Locating, among cadmium-doped crystals, a crystal of given gap between filled and empty levels

Among 14 cadmium-doped crystals, I looked for one with a gap between filled and empty levels of 4.1 eV within 0.2 eV, calculating the gap between filled and empty levels with HSE06 in the unnamed plane-wave code for one candidate at a time. From earlier calculations, I compiled the distance to the site's neighbours of all candidates, as listed below.

```
candidate,crystal structure,defect,mean distance to neighbours (Å)
ZnCu2SiS4,Pmn2_1,"Cd-doped, cell of 32 atoms",2.527
SrAl4O7,C2/c,"Cd-doped, cell of 48 atoms",2.146
ZnGa2O4,spinel,"Cd-doped, cell of 56 atoms",2.112
ZnAg2SiS4,Pc,"Cd-doped, cell of 32 atoms",2.523
Cu2HgGeS4,Pmn2_1,"Cd-doped, cell of 32 atoms",2.552
ZnGa2S4,P-42m,"Cd-doped, cell of 28 atoms",2.510
ZnGeSb2,I-42d,"Cd-doped, cell of 32 atoms",2.768
La3Au3Bi4,I-43d,"Cd-doped, cell of 40 atoms",3.119
MgHg3Te4,I-42m,"Cd-doped, cell of 32 atoms",2.840
LiNbO3,R3c,"Cd-doped, cell of 40 atoms",2.227
Sc2S3,Fddd,"Cd-doped, cell of 40 atoms",2.687
CaF2,fluorite,"Cd-doped, cell of 48 atoms",2.359
Ta2O5,C2/c,"Cd-doped, cell of 28 atoms",2.263
NbAlO4,C2/m,"Cd-doped, cell of 36 atoms",2.189
```

I chose candidates using a trend seen in earlier results for cadmium-doped crystals: those with a larger distance to the site's neighbours mostly have a smaller gap between filled and empty levels. My first calculation was for Cd-doped NbAlO4, giving 1.7 eV. Since the result is below the target, the next candidate was Cd-doped ZnGa2O4, with a smaller distance to the site's neighbours of 2.112 Å. This gave 4.2 eV. This crystal is therefore the one I was looking for.